For Mg2CuO3 (Immm), we look for the strain along [010] under uniaxial stress at which the transverse strain comes to 0.7 %, within 0.1 %. Each run is a calculation with PBE in VASP. Calculations are available only at the following settings: -1.6, -0.8, +0.8 and +1.6 %.

Our starting point is -0.8 %, which gives 0.3 %.

The value so far is too low. Since a crystal that is stretched in one direction usually shrinks across it, the next setting should lie on the side this indicates, so we try -1.6 %. It gives 0.7 %. The search therefore ends after two runs, since the result is within the tolerance.